### Finding the right strain along [001] under uniaxial stress for a chosen mean nearest-neighbour distance in Ni3Sn4 (C2/m)

For Ni3Sn4 (C2/m), the aim is a mean nearest-neighbour distance of 2.564 Å, within 0.001 Å. The question is what strain along [001] under uniaxial stress gets there, and PBEsol calculations in VASP answer it. Here the choice is restricted: a run can be set up at -1.5, -1, -0.5 and 0 %, but nowhere else.

At −0.5 %, the starting point, the result is 2.568 Å. The result so far is too high, and physics points the way: stretching a crystal usually moves its atoms apart. Moving accordingly to −1 % gives 2.564 Å. Close enough: the search is complete.